**Search among crystals that contain tin for a set formation energy**

Target: a formation energy of -0.5498 eV/atom, within 0.0600 eV/atom, for one of 10 crystals that contain tin. Calculations are done one at a time with MACE-MPA-0 in MACE.

Listed here: volume per atom for every candidate, taken from earlier calculations.

```
candidate      structure  volume per atom (Å³)
CaZrCu2Sn2           R3m                 21.75
Pd6SiGeSn            P-6                 15.89
Sc3Mn3Sn2          P-6m2                 19.37
Si3Ge6Sn              Cm                 23.35
HfSiGe2Sn4O16       Fmmm                 11.27
Sn2Pb3Se4S            Cm                 28.76
Si6SnPb            P-42m                 24.45
LiAgSn2            P-3m1                 23.62
CdSnO3               R32                 13.37
GaCuSn2O6           Pmm2                 12.38
```

For crystals that contain tin, earlier results link a larger volume per atom with a higher formation energy in most cases. Candidates are picked with this in mind. The first calculation, for GaCuSn2O6, gives -1.3225 eV/atom. The result is below target. Next comes Sc3Mn3Sn2, whose volume per atom is larger at 19.37 Å³, and it gives -0.1085 eV/atom. The last two results, joined by a straight line, point to a volume per atom of about 16.83 Å³. Taking Pd6SiGeSn, at 15.89 Å³, gives -0.5898 eV/atom. Match found. The search ends with this crystal.